## Finding the thickness of a film with (110) faces that gives ZnSe (zinc blende) the wanted band gap

Using r2SCAN in GPAW 26.7.0, I vary the thickness of a film with (110) faces until the band gap of ZnSe (zinc blende) is 2.254 eV to within 0.010 eV. For this, I am restricted to runs at 6, 8, 10 and 12 Å.

I started at 8 Å and got 2.430 eV. That is too high, and one run does not tell me which way to go, so I made a second run at 6 Å. It gives 2.456 eV. Further from the target than before. On the other side, 12 Å gives 2.256 eV. That matches 2.254 eV within tolerance. Done.